Calculations with PBEsol in SIESTA are made one candidate at a time, to find which of 8 crystals of space group I-4m2 has an effective electron mass of 0.5 mₑ, within 0.1 mₑ. For every candidate, the band gap is known from previous calculations:

```
candidate   band gap (eV)
Cd5Te3Se2             0.6
LiZnInS2              1.4
YScIn2N4              1.1
Zn3TeS2               1.2
LaScAs2O8             3.1
Mg3Hg2Te5             0.8
Y2ScInN4              0.7
GaIn4As2P3            0.3
```

Previous results offer a hint for crystals of space group I-4m2: where the band gap is larger, the effective electron mass is mostly larger too.

The first candidate is Cd5Te3Se2, and its effective electron mass comes out as 0.1 mₑ. Since the value is below the target, LiZnInS2 follows, its band gap of 1.4 eV being larger. It returns 0.3 mₑ. To bring the value up, a crystal with a larger band gap is chosen: LaScAs2O8, at 3.1 eV. It gives 0.5 mₑ. This crystal fits, and the search ends here.